**Pressure required for a target minimum direct gap in SrS (rock salt)**

The pressure at which the minimum direct gap of SrS (rock salt) reaches 2.465 eV, within 0.020 eV, is sought by calculations with PBEsol in FLEUR MaX-R8.1. The available settings are limited to 0, 2, 4, 6 and 8 GPa.

The first run, at 0 GPa, gives 2.776 eV. The first run was made at one end of the available settings, and its value was too high. Only settings on one side remain, so 4 GPa was run next. It gave 2.615 eV. A linear estimate from the last two runs places the target at about 7.7 GPa. The run is made at 8 GPa, the nearest available setting, and gives 2.463 eV. This lies within the tolerance of the target, and the search is stopped here.

All runs described above are listed below in the order in which they were made.

```
pressure (GPa)  minimum direct gap (eV)
0                                 2.776
4                                 2.615
8                                 2.463
```